**Bi2Te2S (R-3m): matching a target volume per atom through the biaxial strain in the (0001) plane**

The task was to find the biaxial strain in the (0001) plane that brought the volume per atom of Bi2Te2S (R-3m) to 31.38 Å³, within 0.03 Å³. Each run was a PBE+D3(BJ) calculation done in CP2K. We could only run calculations at -0.8, 0, +0.8 and +1.6 %, so we limited the search to these settings.

The first run, at 0 %, gave 31.01 Å³. We were too low at this stage. Since stretching a crystal usually gives it more volume, we moved to +1.6 %, on the side that should correct this. That run gave 31.40 Å³. This was within the tolerance, so the search stopped here.